Which of 11 crystals of four elements has an effective hole mass within 0.06 mₑ of 0.24 mₑ? Candidates are calculated one by one with revTPSS in VASP.

For each candidate, the band gap from earlier calculations is given below.

| candidate | structure | band gap (eV) |
|---|---|---|
| HfSiSn2O8 | Cmmm | 2.2 |
| HfSi2GeO8 | Pmmm | 1.8 |
| Y3AlInN5 | R3m | 1.0 |
| Sc3BePS4 | P-43m | 1.4 |
| YSc4In3N8 | Pm | 1.0 |
| Al4SbAs2P | R3m | 0.4 |
| Li2SnTeO6 | R3 | 2.1 |
| Li2TaSbO6 | R-3 | 3.2 |
| Nb4Fe4Sb3As | P-43m | 0.5 |
| BaZr2PbO6 | Amm2 | 3.4 |
| YScB2S6 | R-3 | 1.8 |

For crystals of four elements, earlier results link a larger band gap with a larger effective hole mass in most cases. Candidates are picked on that basis.

1. The first candidate is Y3AlInN5, with an effective hole mass of 0.61 mₑ.
2. Above target. Next is Nb4Fe4Sb3As, chosen for its smaller band gap (0.5 eV), with the result 1.11 mₑ.
3. The result for Nb4Fe4Sb3As moved away from the target, against the rule of thumb, so band gap alone does not decide the outcome. The search continues. Since the value is above the target, a crystal with a smaller band gap is chosen next. This is Al4SbAs2P (0.4 eV), which gives 0.28 mₑ.

This is within the tolerance. The search ends after three runs with this crystal.